Finding a target effective electron mass among crystals that contain aluminium

Question: which of 11 crystals that contain aluminium reaches an effective electron mass of 0.44 mₑ, within 0.01 mₑ? Candidates are taken one by one and calculated with PBEsol in VASP 6.6.1.

Earlier calculations give the following values of minimum direct gap for the candidates.

| candidate | minimum direct gap (eV) |
|---|---|
| YAlGa2N4 (I-4) | 2.494 |
| Ba3HfAl2O8 (Cm) | 3.070 |
| Al2SeS2 (Imm2) | 1.070 |
| AlN (NiAs type) | 5.083 |
| Al2GaN3 (Cmc2_1) | 3.366 |
| YAl2InN4 (Cm) | 1.932 |
| Zn2Al3InSe8 (C2) | 1.707 |
| NaAlO2 (P6_3/mmc) | 1.784 |
| Y3ScAl2N6 (Pmmm) | 0.397 |
| AlIn4As2P3 (R3m) | 0.348 |
| LaLuAl2O6 (Fm-3m) | 3.185 |

Among crystals that contain aluminium, a larger minimum direct gap has mostly gone with a larger effective electron mass in earlier results. The search uses this to pick candidates. For YAl2InN4, the first candidate, the result is 0.22 mₑ. That is below the target, so the next candidate has a larger minimum direct gap: Al2GaN3, at 3.366 eV. It gives 0.28 mₑ. Since the value lies below the target, we take AlN, whose minimum direct gap is larger at 5.083 eV. Its result is 0.44 mₑ. So this crystal meets the target 0.44 mₑ, and no further candidates need to be checked.